Goal: a formation energy of −2.884 eV/atom, within 0.100 eV/atom, among 10 crystals that contain calcium. Candidates are calculated singly with PBEsol in VASP 6.6.1. Before the search, the volume per atom of each candidate is known from previous calculations, as listed below.

\begin{tabular}{lr}
\hline
candidate & volume per atom (Å³) \\
\hline
CaSi2 (rutile) & 30.059 \\
Ca2ZnO3 (P-3m1) & 12.159 \\
Ca2SbI (R-3m) & 33.430 \\
CaLi4Se2I2 (P4/mmm) & 26.093 \\
SrCaTi2O6 (Pmm2) & 11.721 \\
Ca4ClF7 (P-43m) & 14.753 \\
Ba3Sr2CaO6 (P-62m) & 17.668 \\
CaTiCd4Sb4 (P2/m) & 25.909 \\
CaZn2Sb2 (P-3m1) & 24.853 \\
CaZrPd4Bi2 (R-3m) & 19.692 \\
\hline
\end{tabular}

Among crystals that contain calcium, a larger volume per atom mostly goes with a higher formation energy, as earlier results show. The search uses this to pick candidates.

1. First comes CaZrPd4Bi2, whose formation energy is −0.605 eV/atom.
2. The result is too high. With a smaller volume per atom of 11.721 Å³, SrCaTi2O6 is next and gives −3.254 eV/atom.
3. A straight line through the last two points reaches the target at a volume per atom near 12.834 Å³. Closest among the rest is Ca2ZnO3, with 12.159 Å³, giving −2.473 eV/atom.

Outcome of the search: no crystal found. The guiding rule, applied to the data collected, narrows the volume per atom of the wanted crystal to the range from 11.721 Å³ to 12.159 Å³. No candidate left untried has a volume per atom inside it. Closest so far: SrCaTi2O6, at −3.254 eV/atom.